Reaching a set density in Mg2SeS (R-3m) by changing the biaxial strain in the (11-20) plane

For Mg2SeS (R-3m), which biaxial strain in the (11-20) plane brings the density to 3.591 g/cm³, within 0.010 g/cm³? We calculate it with PBEsol, using the unnamed plane-wave code. The settings we can actually compute are -2.4, -1.2, 0, +1.2 and +2.4 %, and no others.

At 0 % the result is 3.527 g/cm³. We are too low at the moment. We know that stretching a crystal usually lowers its density. That points to -1.2 %, which gives 3.588 g/cm³. That lands within the tolerance around the target 3.591 g/cm³, and we stop.